Worked exercise: using PBE in VASP, determine the biaxial strain in the (0001) plane for which the strain normal to the plane of Ti3NiCu2S8 (R-3m) equals 1.3 % to within 0.1 %. Runs are available at -1.6, -0.8, +0.8 and +1.6 % only, so the answer must be sought among these settings.

At +0.8 % the calculation gives -0.7 %. It is known that a crystal that is stretched in a plane usually gets thinner across it. With the present result too low, that points us towards -1.6 %, and the calculation there gives 1.3 %. This is within the tolerance, so the search stops here.